### Choosing among crystals of space group P6_3/mmc to match a set maximum zone-centre phonon frequency without LO shift

Using optB88-vdW in CP2K 2026.2, we look through 10 crystals of space group P6_3/mmc one by one for a maximum zone-centre phonon frequency without LO shift of 272.6 cm⁻¹, within 10.0 cm⁻¹. We already have the volumes per atom of all the candidates from earlier work:

| candidate | volume per atom (Å³) |
|---|---|
| MoSe2 | 21.63 |
| WSe2 | 21.32 |
| TaS2 | 19.68 |
| WS2 | 18.38 |
| K3Sb | 42.33 |
| MoS2 | 18.52 |
| ReTe2 | 27.81 |
| Rb3Sb | 48.86 |
| MoTe2 | 27.21 |
| Ge | 24.23 |

Previous results for crystals of space group P6_3/mmc point to a trend: a larger volume per atom mostly comes with a lower maximum zone-centre phonon frequency without LO shift. The search follows this trend. The search begins with K3Sb, giving 134.1 cm⁻¹. The value falls short of the target, which points to a smaller volume per atom. The next candidate is ReTe2, with 27.81 Å³, giving 213.5 cm⁻¹. Too low, then, so we look for a smaller volume per atom and pick MoSe2 (21.63 Å³). The result is 334.8 cm⁻¹. From a straight line through the last two results, the volume per atom we want is about 24.80 Å³. The nearest remaining candidate is Ge (24.23 Å³), giving 263.1 cm⁻¹. The result meets the target of 272.6 cm⁻¹, so this is the crystal we wanted.